Which pressure brings the density of Cd2SnTeSe2 (P3m1) to 6.74 g/cm³, give or take 0.03 g/cm³? Runs with SevenNet-0 in SevenNet settle it. The available runs cover 0, 1.5, 3, 4.5 and 6 GPa and nothing in between.

A first run at 0 GPa returns 6.57 g/cm³. So far the result is too low, and pressure raises the density. That points the search toward 3 GPa, where the value becomes 6.91 g/cm³. A linear estimate from the last two results points to about 1.5 GPa. We run the nearest available setting, 1.5 GPa, and get 6.75 g/cm³. This is within tolerance, so 1.5 GPa is the answer, giving 6.75 g/cm³ after three runs.

All of the runs discussed above are gathered here in the order they were performed.

| pressure (GPa) | density (g/cm³) |
|---|---|
| 0 | 6.57 |
| 3 | 6.91 |
| 1.5 | 6.75 |